Finding the biaxial strain in the (11-20) plane that gives Ir (hcp) a chosen maximum zone-centre phonon frequency without LO shift

Calculations with PBEsol in VASP are used to find at which biaxial strain in the (11-20) plane the maximum zone-centre phonon frequency without LO shift of Ir (hcp) equals 190 cm⁻¹, within 2 cm⁻¹. Calculations are available only at 0, +1.2, +2.4 and +3.6 %.

At 0 %, the first calculation gives 206 cm⁻¹. At the first setting, which lies at the edge of the range, the value was too high. The search continues on the only side left, with +2.4 %, and the result is 175 cm⁻¹. By a linear estimate from the last two runs, the target lies at about +1.2 %. The closest setting that can be used is +1.2 %, and it gives 191 cm⁻¹. The target is reached within the tolerance, and the search finishes here.